Among 8 crystals that contain strontium, a crystal with a shear modulus of 82.78 GPa ± 3.00 GPa is sought. Candidates are calculated one after another using the unnamed code at the r2SCAN level.

The following values of formation energy were taken from earlier calculations on the candidates.

```json
[
  {"candidate": "SrMnSO6 (P312)", "formation energy (eV/atom)": -1.940},
  {"candidate": "BaSrAgSbO6 (I-4)", "formation energy (eV/atom)": -1.904},
  {"candidate": "Sr2TiGeO6 (Fm-3m)", "formation energy (eV/atom)": -2.982},
  {"candidate": "Sr2MgReO6 (Fm-3m)", "formation energy (eV/atom)": -2.724},
  {"candidate": "SrNiWAs2 (I-4m2)", "formation energy (eV/atom)": -0.501},
  {"candidate": "BaSrHfTiO6 (Pmmm)", "formation energy (eV/atom)": -3.518},
  {"candidate": "SrCaSn2O6 (P4/mmm)", "formation energy (eV/atom)": -2.388},
  {"candidate": "Sr2Ca2Bi2O (Imm2)", "formation energy (eV/atom)": -1.706}
]
```

For crystals that contain strontium, earlier results indicate that the shear modulus is mostly lower where the formation energy is higher. The candidates are chosen on this basis. Starting with SrMnSO6, a value of 65.63 GPa was obtained. Being below the target, the result points to a lower formation energy. For Sr2MgReO6 (formation energy -2.724 eV/atom), the calculation gave 76.60 GPa. Joining the last two results by a straight line, the target corresponds to a formation energy of approximately -3.166 eV/atom. The calculation for Sr2TiGeO6, the nearest remaining candidate at -2.982 eV/atom, gave 126.78 GPa. After three runs, the search was concluded. According to the guiding rule and the values computed so far, a suitable crystal would be expected to have a formation energy in the range from -2.982 eV/atom to -2.724 eV/atom. None of the remaining candidates lies in this range. Of the crystals examined, Sr2MgReO6 came closest, with 76.60 GPa.